Of 8 films with (11-20) faces that contain nitrogen, the aim was to identify one with an electron affinity of 4.030 eV, to within 0.040 eV. The electron affinity was obtained with PBE+D3(BJ) in CP2K, candidate by candidate. These calculations were based on structures that had earlier been relaxed with PBEsol. The band gap of each candidate was already known from earlier calculations and is listed below.

```
candidate       crystal structure   film  band gap (eV)
In2PN(11-20)                 P3m1  3.8 Å            1.6
MgGeN2(11-20)                P3m1  8.0 Å            0.8
In2AsN(11-20)                P3m1  7.7 Å            0.4
Al2PN(11-20)                  R3m  6.9 Å            1.4
GaAlN2(11-20)                P3m1  7.9 Å            2.2
Al3P2N(11-20)                P3m1  5.4 Å            0.7
GaIn2N3(11-20)               P3m1  3.4 Å            1.4
AlBN2(11-20)                 P3m1  4.3 Å            1.8
```

For films with (11-20) faces that contain nitrogen, a larger band gap had mostly coincided with a smaller electron affinity in earlier results, so candidates were selected with this in mind.

The first candidate was In2AsN(11-20), whose electron affinity came out as 4.490 eV. As the result lay above the target, Al3P2N(11-20) was taken next for its larger band gap of 0.7 eV, and it gave 4.769 eV. The result for Al3P2N(11-20) moved away from the target, against the rule of thumb, which showed that the band gap was not all that mattered. The search was continued. Since the result was too high, the next candidate was chosen with a larger band gap. This was In2PN(11-20) (1.6 eV), which gave 3.749 eV. The value fell short of the target, and Al2PN(11-20), whose band gap of 1.4 eV was smaller, was calculated next. It gave 4.008 eV. This crystal therefore matched the target of 4.030 eV, and the search was complete after four runs.